### Finding the share of Cd replaced by Hg that gives CdSe (wurtzite) the right band gap

The aim here is to find the share of Cd replaced by Hg at which the band gap of CdSe (wurtzite) reaches 1.62 eV, within 0.07 eV. Calculations with HSE06 in VASP 6.6.1 provide the answer. Runs are available at 0, 16.7, 66.7 and 83.3 % and at no other settings.

To begin with, a run at 16.7 % gives 1.26 eV. That is too low, but a single run does not reveal which way to go, so a second run follows at 66.7 %. It gives 0.46 eV.

Going that way made things worse, so the search switches sides and lands at 0 %, with a result of 1.57 eV. The result sits close enough to the target to count as a hit, and the search finishes after three runs.